For In2SiGeO7 (Cm), we search for the biaxial strain in the (100) plane that gives a mean nearest-neighbour distance of 1.760 Å, within 0.001 Å. Each run uses r2SCAN in the unnamed code. The workflow accepts only -1.5, -0.75, 0, +0.75 and +1.5 % as settings, so the answer has to come from this list.

The first run, at 0 %, gives 1.754 Å. The current value is too low. Physics tells us that stretching a crystal usually moves its atoms apart. On that basis we pick +1.5 % next and get 1.760 Å. This meets the target of 1.760 Å within the tolerance, which ends the search after two runs.